# Finding the share of Nb replaced by Ta that sets the band gap of Nb2O5 (C2/c)

We seek the share of Nb replaced by Ta that brings the band gap of Nb2O5 (C2/c) to 2.84 eV. The tolerance is 0.03 eV. Calculations use WC in SIESTA. Structural relaxation was done separately, with PBEsol. Calculations are available only at 0, 25, 50, 75 and 100 %.

At 0 %, the result is 2.47 eV.

The search began at an end of the available settings. That result falls short of the target. The next candidate is 25 %, on the only side left. It yields 2.57 eV.

Drawing a straight line through the last two results points to about 93 %. At the nearest setting, 100 %, the result is 3.03 eV.

A straight line through the last two runs reaches the target at about 69 %. The nearest available setting is 75 %. It gives 2.84 eV.

It matches the target of 2.84 eV within the tolerance. No further runs are needed.